Which of the crystals that contain barium has the maximum atomic spin moment we need

The question was which of 10 crystals that contain barium has a maximum atomic spin moment of 2.38 μB, to within 0.08 μB. I calculated the maximum atomic spin moment for one candidate at a time with PBE+U in VASP 6.6.1.

The table below gives the volume per atom for each candidate, taken from earlier calculations.

```
candidate            volume per atom (Å³)
Ba3SrCr4O12 (Pmmm)                  12.36
BaLuV2O6 (Cmmm)                     12.02
Ba2EuGd4O9 (R3)                     17.71
Ba3InCoO6 (R-3c)                    15.54
KBa2V3O9 (P-3m1)                    12.36
BaTi2V2O9 (Pmmn)                    12.70
Ba3Cr3B2O12 (P-62m)                 12.71
Ba3SrV4O12 (Pmmm)                   12.50
Ba4CrCuO6 (Cmcm)                    18.47
Ba4Cr2O7 (Cmce)                     16.84
```

For crystals that contain barium, previous results suggest that where the volume per atom is larger, the maximum atomic spin moment is mostly larger too. I let that guide the search.

For Ba3SrV4O12, the first candidate, the maximum atomic spin moment came out as 1.19 μB. Since the result is below the target, I picked Ba3Cr3B2O12, whose volume per atom is larger, at 12.71 Å³. It came out at 2.39 μB. So this is the crystal in question, and the search ended after two runs.